### Which of the tin-doped crystals has the required maximum gap near the Fermi level

Given 14 tin-doped crystals, we look for one whose maximum gap near the Fermi level equals 1.551 eV within 0.100 eV, calculating candidates one by one with r2SCAN in the unnamed plane-wave code. From earlier calculations, the candidates have the following distance to the site's neighbours:

```
candidate   crystal structure                             defect  mean distance to neighbours (Å)
GeSb2Te4                    –  Sn-doped, sheet, cell of 28 atoms                            3.104
MgGeN2                 Pna2_1         Sn-doped, cell of 32 atoms                            2.039
Al3GaO6                    R3         Sn-doped, cell of 40 atoms                            2.175
CrBO3                    R-3c         Sn-doped, cell of 40 atoms                            2.061
BeTe              zinc blende         Sn-doped, cell of 54 atoms                            2.510
SiTe2                       –  Sn-doped, sheet, cell of 24 atoms                            2.766
Sc4In3N7                 C2/m         Sn-doped, cell of 28 atoms                            2.232
Mg2GeO4                spinel         Sn-doped, cell of 56 atoms                            1.956
BeAg2SiS4                 I-4         Sn-doped, cell of 40 atoms                            2.405
AlIn5As2P4                 Cm         Sn-doped, cell of 36 atoms                            2.624
InAlN2                  I-42d         Sn-doped, cell of 32 atoms                            2.126
Bi2TeO2                I4/mmm         Sn-doped, cell of 25 atoms                            2.300
AlGaB4N6                   Cm         Sn-doped, cell of 72 atoms                            2.008
ScAlIn2O6                  R3         Sn-doped, cell of 40 atoms                            2.090
```

In earlier results for tin-doped crystals, crystals with a larger distance to the site's neighbours mostly have a smaller maximum gap near the Fermi level. This rule, which applies to tin-doped crystals, directs the search.

A first calculation, for Sn-doped GeSb2Te4, yields a maximum gap near the Fermi level of 0.715 eV. This is too low, so a crystal with a smaller distance to the site's neighbours is tried next: Sn-doped SiTe2, whose distance to the site's neighbours is 2.766 Å. It gives 1.538 eV. This is the required crystal. The search took two runs.